### SnO2 (rutile): finding the share of Sn replaced by Ti that gives a target lattice parameter c

At which share of Sn replaced by Ti does the lattice parameter c of SnO2 (rutile) come to 3.082 Å, within 0.008 Å? We answered this with rigid-ion Morse calculations in LAMMPS. Only 0, 25, 50, 75 and 100 % are available as settings for the runs.

The first run, at 25 %, gives 3.128 Å. Since the result is too high, we tried 75 % to see the trend. It gives 3.048 Å.

From a straight line through the last two results, the target lies at about 54 %. At 50 %, the closest setting, the value is 3.087 Å. This lies within the tolerance, which ends the search after three runs.